The task: find the strain along [001] under uniaxial stress at which SnP (rock salt) has a mean nearest-neighbour distance of 2.737 Å, give or take 0.006 Å. Calculations with MACE-MPA-0, run in MACE 0.3.16, will answer it. Before you choose, check which settings are available. The calculations exist only for -4.5, -3, -1.5 and 0 %.

As a first run, we take 0 %. This gives 2.776 Å. So far the value is too high. Since stretching a crystal usually moves its atoms apart, the next setting should lie on the side this points to, so we try -3 %. It gives 2.693 Å. Using a straight line through the two latest results, the estimate is about -1.4 %. The closest setting we can use is -1.5 %, and it yields 2.734 Å. This result is close enough to the target of 2.737 Å, and the search stops here after three runs.